Finding a given minimum direct gap within crystals of three elements

This search looks for a minimum direct gap of 4.750 eV, within 0.100 eV, among 9 crystals of three elements, calculating one candidate at a time with PBE in VASP. Earlier calculations provide these volumes per atom for the candidates:

\begin{tabular}{lr}
\hline
candidate & volume per atom (Å³) \\
\hline
Ga5AsP4 (Imm2) & 21.4 \\
LiGaF4 (R-3m) & 10.5 \\
Y2SeO2 (P-3m1) & 17.5 \\
Sc2CdO4 (spinel) & 13.4 \\
Bi2Te2O (P4/nmm) & 29.2 \\
SiSnP2 (P3m1) & 28.2 \\
Ca3MgF8 (Cmmm) & 13.1 \\
InHO2 (Pmn2\_1) & 10.4 \\
ZnSO4 (Pnma) & 12.0 \\
\hline
\end{tabular}

In earlier results for crystals of three elements, those with a larger volume per atom mostly have a smaller minimum direct gap. The choice of candidate follows this trend. For Bi2Te2O, the first candidate, the minimum direct gap comes out as 0.741 eV. This is too low, so the next candidate has a smaller volume per atom: Sc2CdO4, at 13.4 Å³. It gives 2.742 eV. Since the result lies below the target, LiGaF4 comes next, with a smaller volume per atom of 10.5 Å³. Its value is 4.696 eV. This is the crystal the search was looking for.